## The strain along [001] under uniaxial stress at which MoSi2 (I4/mmm) reaches a chosen mean nearest-neighbour distance

We look for the strain along [001] under uniaxial stress that brings the mean nearest-neighbour distance of MoSi2 (I4/mmm) to 2.625 Å, allowing a deviation of 0.001 Å. The runs are PBE calculations carried out in VASP 6.6.1. Here the available settings are -2.4, -1.2, 0, +1.2 and +2.4 %, and results exist for no others.

The search opens with a run at 0 %, which gives 2.605 Å. The result up to now is too low. It is known that stretching a crystal usually moves its atoms apart, so the setting should be changed in that sense, and we therefore try +1.2 %, obtaining 2.622 Å. The direction was right, but the step was too small. Going on to +2.4 % yields 2.625 Å. This meets the target of 2.625 Å within the tolerance, which ends the search.

The table below lists every run described above, in the order in which it was carried out.

```
strain (%)  mean nearest-neighbour distance (Å)
0                                         2.605
1.2                                       2.622
2.4                                       2.625
```